We want to find the strain along [100] under uniaxial stress at which SrTi2PbO6 (I4mm) has a minimum direct gap of 2.199 eV, give or take 0.003 eV. To get there, we run PBE in Quantum ESPRESSO 7.5. We can only run it at -1.5, -0.75, 0, +0.75 and +1.5 %, so those are the settings to pick from.

We start at 0 % and get 2.164 eV. The value is below the target, but one run doesn't tell us which way to move. At +1.5 % we get 2.107 eV. From a straight line through the last two runs, the target should be around -0.92 %. We run at -0.75 %, the nearest available setting, and get 2.191 eV. We're getting closer, but we need to go further. At -1.5 % we get 2.198 eV. This result meets the target within the tolerance, and with four runs made, we're finished.